## Locating a prescribed mean nearest-neighbour distance within crystals that contain cobalt

The aim is to find, among 11 crystals that contain cobalt, one with a mean nearest-neighbour distance of 2.45 Å, within 0.02 Å. Candidates are calculated one after the other with SevenNet-0 in SevenNet.

Candidates, with their mean atomic mass as already known:

```
candidate	structure	mean atomic mass (u)
FeCoPd4	Cm	90.1
CoPt	P4/mmm	127.0
CoB4	Pnnm	20.4
Co3Ru3WMo	P3m1	95.0
Fe2CoO4	spinel	33.5
Al2GaCo2	P3m1	48.3
Co2SiGe	P2_1	54.6
Fe2Co3Ni3	Pmmm	58.1
CoNiCu4Ag2	P4/nmm	73.4
CoRh2	fluorite	88.3
TiTaCo2	Pmm2	86.7
```

Earlier results for crystals that contain cobalt show that those with a higher mean atomic mass mostly have a larger mean nearest-neighbour distance. This guides the choice of candidates. The search starts with FeCoPd4, which gives 2.59 Å. This is too high, so the next candidate has a lower mean atomic mass: CoNiCu4Ag2, with 73.4 u. It gives 2.61 Å. Contrary to the rule of thumb, CoNiCu4Ag2 lies further from the target. Factors other than the mean atomic mass play a part. The search goes on. Since the value is above the target, the search moves to a lower mean atomic mass. Co2SiGe, at 54.6 u, yields 2.34 Å. A straight line through the last two results puts the target at a mean atomic mass of about 62.3 u. Of the remaining candidates, Fe2Co3Ni3 comes nearest (58.1 u) and gives 2.44 Å. The search ends with this crystal.